### Maximum zone-centre phonon frequency without LO shift across crystals of space group R-3m that contain selenium

We look for a crystal among 11 crystals of space group R-3m that contain selenium with a maximum zone-centre phonon frequency without LO shift of 212.0 cm⁻¹. A deviation of up to 6.0 cm⁻¹ is accepted. Each candidate is calculated separately with MACE 0.3.16 at the MACE-MPA-0 level.

Known values of mean atomic mass for the candidates:

```json
[
  {"candidate": "ZnPbSe2", "mean atomic mass (u)": 108},
  {"candidate": "Ge4SnSe5", "mean atomic mass (u)": 80},
  {"candidate": "MgPb6Se7", "mean atomic mass (u)": 130},
  {"candidate": "HgPbSe2", "mean atomic mass (u)": 141},
  {"candidate": "Pb7Se5S2", "mean atomic mass (u)": 136},
  {"candidate": "NaYSe2", "mean atomic mass (u)": 67},
  {"candidate": "CdPbSe2", "mean atomic mass (u)": 119},
  {"candidate": "Mg2Mn3AlSe8", "mean atomic mass (u)": 62},
  {"candidate": "Mg2ZnCdSe4", "mean atomic mass (u)": 68},
  {"candidate": "Mg2SeS", "mean atomic mass (u)": 40},
  {"candidate": "ZnPb6Se7", "mean atomic mass (u)": 133}
]
```

The choice is guided by earlier results for crystals of space group R-3m that contain selenium. They show that a higher mean atomic mass mostly comes with a lower maximum zone-centre phonon frequency without LO shift. For Mg2Mn3AlSe8, the first candidate, we get 299.6 cm⁻¹. This is too high. So we pick a crystal with a higher mean atomic mass: ZnPbSe2, at 108 u. It gives 152.0 cm⁻¹. From a linear estimate, the target sits at a mean atomic mass of about 89 u. Ge4SnSe5 (80 u) is the closest candidate left. We get 183.6 cm⁻¹. A straight line through the last two results puts the target at a mean atomic mass of about 55 u. Of the remaining candidates, NaYSe2 comes nearest (67 u). It gives 212.6 cm⁻¹. We have our crystal. NaYSe2 yields 212.6 cm⁻¹, within range of 212.0 cm⁻¹, after four runs.